**The volume per atom of Te6H2C7 (P-1) as a function of biaxial strain in the (100) plane: work so far**

We want to find the biaxial strain in the (100) plane at which the volume per atom of Te6H2C7 (P-1) comes to 20.61 Å³, to within 0.03 Å³, using r2SCAN+D3(BJ) calculations in the unnamed code. The setup allows runs at -1, -0.5, 0, +0.5 and +1 % only, and nothing in between.

The first run, at 0 %, gives 20.87 Å³.

Our current value was too high. Physics helps here: stretching a crystal usually gives it more volume. That fixes the side of the next setting, −1 %, and the run there gave 20.60 Å³. That result falls inside the tolerance, and the search ends after two runs.